At which biaxial strain in the (11-20) plane does the strain normal to the plane of AlGa5Sb6 (P3m1) reach −0.7 %, within 0.1 %? Calculations with r2SCAN in VASP are used to find it. Calculations are limited to -1.5, -0.75, +0.75 and +1.5 %.

Starting at −0.75 % gives 0.4 %. A crystal that is stretched in a plane usually gets thinner across it. With the value too high, +0.75 % is the next setting, and it yields −0.4 %. The last two results, joined by a straight line, reach the target at about +1.31 %. At +1.5 %, the nearest available setting, the result is −0.7 %. +1.5 % is the answer, with a result of −0.7 %.

All runs described above are listed below in the order in which they were made.

| strain (%) | normal strain (%) |
|---|---|
| −0.75 | 0.4 |
| 0.75 | −0.4 |
| 1.5 | −0.7 |